In this exercise, the formation energy of 9 crystals that contain selenium is calculated candidate by candidate with rVV10 in VASP 6.6.1, until one is found at -0.388 eV/atom within 0.010 eV/atom.

The table below lists the mean nearest-neighbour distance of the candidates, as obtained in earlier calculations.

```
candidate    structure  mean nearest-neighbour distance (Å)
Pb2Te5SeC         P3m1                                 2.94
Bi5SbTe3Se3       P3m1                                 3.07
Sn3Se2S4         P-3m1                                 2.67
TiTaTe2Se2       P-6m2                                 2.73
MoSe2        CdI2 type                                 2.59
TaMnTe2Se2       P-6m2                                 2.68
CdSnSe2           P4mm                                 2.81
Ti3VSe2S6         P3m1                                 2.46
Sn3TeSe5            R3                                 2.81
```

Earlier results for crystals that contain selenium show that those with a larger mean nearest-neighbour distance mostly have a higher formation energy as well. This guides the choice of the next candidate. The search starts at Sn3Se2S4, whose calculated formation energy is -0.410 eV/atom. The value lies below the target, which points to a crystal with a larger mean nearest-neighbour distance. For TaMnTe2Se2, with 2.68 Å, the result is -0.387 eV/atom. The result matches the target of -0.388 eV/atom within the tolerance, so this is the crystal we were looking for.